## Selecting one of the crystals of three elements by its transverse speed of sound

To find a transverse speed of sound of 3.1 km/s, within 0.1 km/s, among 9 crystals of three elements, I ran MACE-MPA-0 calculations in MACE 0.3.16 for one candidate after another.

The volume per atom of each candidate is known from earlier calculations and is listed below.

| candidate | volume per atom (Å³) |
|---|---|
| NiPdSi4 (P4/mmm) | 15.0 |
| Zn4CdO5 (Imm2) | 13.2 |
| Ti2Al3Rh (Pmm2) | 15.4 |
| MnSnS3 (R3) | 22.0 |
| NbMoC (P4/nmm) | 13.2 |
| HgCdSe2 (P4/mmm) | 24.2 |
| Sc2Se2S (P-6m2) | 25.5 |
| ZrTa3Si4 (Cmc2_1) | 15.7 |
| SrRuO3 (cubic perovskite) | 12.6 |

For crystals of three elements, previous results indicate that the volume per atom and the transverse speed of sound tend to move in opposite directions: where the volume per atom is larger, the transverse speed of sound is mostly lower. This informs the order of candidates.

1. Starting with Zn4CdO5, the result is 2.5 km/s.
2. Since the result is below the target, I chose a crystal with a smaller volume per atom, namely SrRuO3 (12.6 Å³), which gave 3.1 km/s.

This crystal is therefore the one that was sought.